Determination of the strain along [1-100] under uniaxial stress at which WMo3Se8 (P-6m2) attains a specified uniaxial stress

The strain along [1-100] under uniaxial stress at which the uniaxial stress of WMo3Se8 (P-6m2) reaches 0.9 GPa, within 0.1 GPa, is sought. It is determined by calculations with GFN1-xTB in tblite. The available settings are restricted to -1, -0.5, +0.5 and +1 %.

The first run, at +1 %, gives 1.3 GPa.

A value that is too high has been obtained up to this point. Given that more stretching needs more tensile stress, the next run is made at +0.5 %. The result is 0.7 GPa. The results for +0.5 % and +1 %, two adjacent settings, bracket the target of 0.9 GPa, yet neither lies within the tolerance, so no setting can be given. Of the two, +0.5 % comes closest, with 0.7 GPa. The target is reached at about +0.67 % when a straight line is drawn between the two results.